For PdTe2 (CdI2 type), the mean nearest-neighbour distance is to be brought to 2.7172 Å, within 0.0010 Å, by varying the pressure. Calculations with CHGNet 0.3.0 in the chgnet package supply the values. No setting other than 0, 2, 4 and 8 GPa is available for a run.

At 0 GPa, the starting point, the result is 2.7271 Å. The current result is too high, and pressure usually brings the atoms closer together. This points to 2 GPa as the next setting. The run there gives 2.7250 Å. The last two runs, joined by a straight line, meet the target near 9.4 GPa. Of the available settings, 8 GPa is closest. It gives 2.6989 Å. A straight line through the last two runs reaches the target at about 3.8 GPa. The nearest available setting is 4 GPa, which gives 2.7170 Å. The result of 2.7170 Å at 4 GPa lies within the tolerance. The search ends after four runs.

All runs are collected in the following table, in chronological order.

```
pressure (GPa)  mean nearest-neighbour distance (Å)
0                                            2.7271
2                                            2.7250
8                                            2.6989
4                                            2.7170
```